The goal is a density of 12.106 g/cm³ for Ni2WMo (Pmm2), within 0.020 g/cm³. We vary the biaxial strain in the (100) plane and calculate each setting with LAK in VASP. We can run the calculations only at -0.8, 0, +0.8 and +1.6 %.

Starting at 0 %, we obtain 12.234 g/cm³. The current value is too high. Physics tells us that stretching a crystal usually lowers its density. On that basis we pick +0.8 % next and get 12.107 g/cm³. That is within the tolerance, so no further runs are needed.